Which of 10 crystals of space group P3m1 that contain arsenic has a density of 5.417 g/cm³, within 0.050 g/cm³? Calculations in SIESTA with WC answer this, one candidate after another.

The following table gives one known value per candidate, the mean atomic mass.

```
candidate    mean atomic mass (u)
Ga2InSbAs2                  87.64
In2SbAs                    106.58
Ga5InSb3As3                 87.79
Mg2ZnAs2                    52.77
Mg4ZnHgAs4                  66.29
Al4B4Sb5As3                 61.55
CuAsS2                      50.65
Ga2SbAs                     84.03
B2SbAs                      54.58
Al2SbAs                     62.66
```

Among crystals of space group P3m1 that contain arsenic, a higher mean atomic mass mostly goes with a higher density. Earlier results show this. We use it to choose the next candidate. First, Mg2ZnAs2 is calculated. Its density is 4.385 g/cm³. This is below the target. A higher mean atomic mass should help. Ga2InSbAs2 has a mean atomic mass of 87.64 u, and its result is 5.369 g/cm³. This crystal meets the target within the tolerance. No further candidates are needed.